Calculations with SIESTA at the LDA level are applied to 14 crystals that contain gallium, one at a time, to find a crystal whose effective hole mass is 0.20 mₑ within 0.01 mₑ. The geometries entering these calculations stem from an earlier relaxation with PBE+D3(BJ).

The table below lists the band gap of each candidate, taken from earlier calculations.

```
candidate           band gap (eV)
GaIn3Se2S2 (R3m)            0.426
Ga2In2Se3S (P3m1)           0.420
Ga7InS8 (P3m1)              1.200
Ga5InSe4S2 (Cm)             0.723
GaInS2 (R3m)                0.791
AlGaIn2Se3S (P3m1)          0.494
GaS (P6_3/mmc)              1.472
TaGaAs2Br2 (Pm)             0.315
Ga3SeS2 (C2/m)              1.067
Ga3Te2Se (Cm)               0.688
GaInSe2 (Pm)                0.298
Ga5InTe5Se (Cm)             0.469
Ga6TeSe3S2 (Cm)             0.735
Ga2SeS (P3m1)               0.889
```

Earlier results for crystals that contain gallium point to a common trend: where the band gap is larger, the effective hole mass is mostly larger as well. This relation guided the choice of candidates.

Calculated first, Ga2In2Se3S has an effective hole mass of 0.14 mₑ.

As the result falls short of the target, the search turns to a crystal with a larger band gap, namely Ga3Te2Se (0.688 eV), and obtains 0.28 mₑ.

A straight line through the last two points indicates a band gap of about 0.535 eV, and AlGaIn2Se3S, whose band gap of 0.494 eV is the nearest among the rest, returns 0.20 mₑ.

The crystal thus satisfies the requirement, and the search concluded after three runs.